# Target elastic constant C33 among crystals that contain tantalum

Sought is a crystal among 12 crystals that contain tantalum whose elastic constant C33 is 547.3 GPa (within 10.0 GPa). Candidates are calculated one after the other with MACE-MPA-0, using MACE.

The volume per atom of each candidate, known from earlier calculations, is listed in the table below.

| candidate | structure | volume per atom (Å³) |
|---|---|---|
| TaSnC2 | P-4m2 | 15.645 |
| Ta2NbSiC2 | I4mm | 13.982 |
| TaVSi2 | R-3m | 15.077 |
| TaNbSiC | P4/mmm | 13.878 |
| TaVMoC3 | P3m1 | 10.297 |
| TaNbIn2Fe4 | R-3m | 14.836 |
| SrTaNiAs2 | I-4m2 | 21.332 |
| Ta2CuAgO6 | R32 | 11.915 |
| Ta2MnFe | P4/mmm | 14.267 |
| ZrTaPb2O6 | P4/mmm | 14.269 |
| Ta4BrN | P4mm | 16.770 |
| HfTa3Al2C2 | P3m1 | 14.912 |

For crystals that contain tantalum, earlier results indicate that the elastic constant C33 is mostly lower when the volume per atom is larger. This trend was applied when selecting candidates. ZrTaPb2O6 is calculated first, and its elastic constant C33 comes out as 260.7 GPa. With the result below the target, TaVMoC3 is calculated next, as its volume per atom of 10.297 Å³ is smaller. This yields 544.2 GPa. Since the result lies within the tolerance of the target, the search among the crystals is ended here, after two runs.